# Tuning the lattice parameter c of ZnSiAs2 (R3m) by share of Zn replaced by Ga

This search finds the share of Zn replaced by Ga for which ZnSiAs2 (R3m) reaches a lattice parameter c of 19.28 Å, with a tolerance of 0.01 Å. Runs use r2SCAN in the unnamed plane-wave code. Calculations can be set up at 0, 7.69, 14.29 and 25 % and at no other settings.

The search begins at 25 %, with a result of 19.13 Å. The opening run at the end of the available range fell short of the target. With one side excluded, 7.69 % is tried next. It gives 19.25 Å. A straight line through the last two runs reaches the target near 3.4 %. The nearest available setting, 0 %, gives 19.28 Å. This is close enough to 19.28 Å. The search is complete.

For reference, the runs described above are tabulated below in chronological order.

| share replaced (%) | c (Å) |
|---|---|
| 25 | 19.13 |
| 7.69 | 19.25 |
| 0 | 19.28 |